The task is to find, among 10 crystals that contain tin, one whose band gap is 1.824 eV, within 0.070 eV. Candidates are calculated one after another with RPBE in SIESTA 5.4.2.

The table below lists the mean nearest-neighbour distance for each candidate, taken from earlier calculations.

| candidate | mean nearest-neighbour distance (Å) |
|---|---|
| SnO2 (P4_2/nmc) | 2.092 |
| HfSnO4 (P-4m2) | 2.076 |
| HfSi2SnO8 (Immm) | 1.873 |
| Ba2SrSn3O9 (P-3m1) | 2.282 |
| HfNi2SnO6 (R3) | 2.078 |
| Ni3PtSn4 (R3m) | 2.688 |
| Hf2TiSnO8 (Cm) | 2.033 |
| WSnO5 (Pm) | 1.927 |
| Sn2SN2 (P6_3/mmc) | 2.333 |
| ZrGe2Sn (P-4m2) | 2.721 |

Among crystals that contain tin, a larger mean nearest-neighbour distance has mostly gone with a smaller band gap in earlier results, and this guides which candidate we try. First up is ZrGe2Sn, which gives 0.000 eV. Because the result is too low, SnO2 is calculated next. Its mean nearest-neighbour distance of 2.092 Å is smaller, and it yields 0.367 eV. The result is below the target, which points to a crystal with a smaller mean nearest-neighbour distance. For HfSi2SnO8, with a mean nearest-neighbour distance of 1.873 Å, the value obtained is 1.824 eV. The search is complete: HfSi2SnO8 gives 1.824 eV, found in three runs.